The task was to find the share of P replaced by As at which the lattice parameter c of BeSiP2 (R3m) reached 18.162 Å, within 0.040 Å. This was determined with PBEsol calculations in GPAW. The calculations could be set up at 0, 25, 75 and 100 % and at no other settings.

The search started at 25 %, which gave 17.731 Å. Too low. A further run at 75 % was made to establish the direction and returned 18.135 Å. This satisfied the target value, 18.162 Å, within the tolerance. The search was stopped after two runs.